# Strain along [010] under uniaxial stress and the minimum direct gap of MgZnO2 (C2/m)

The aim is to find the strain along [010] under uniaxial stress for which MgZnO2 (C2/m) has a minimum direct gap of 2.63 eV, to within 0.01 eV. Calculations with r2SCAN, carried out in the unnamed code, serve this purpose. Only the settings 0, +1, +2 and +3 % are accessible to calculation.

The starting point is 0 %, which gives 2.75 eV.
Because the initial run employed an extreme setting and its result exceeded the target, the search can continue in one direction only. The setting +2 % is taken next and yields 2.63 eV.
The value falls within the accepted tolerance, which brings the search to an end after two runs.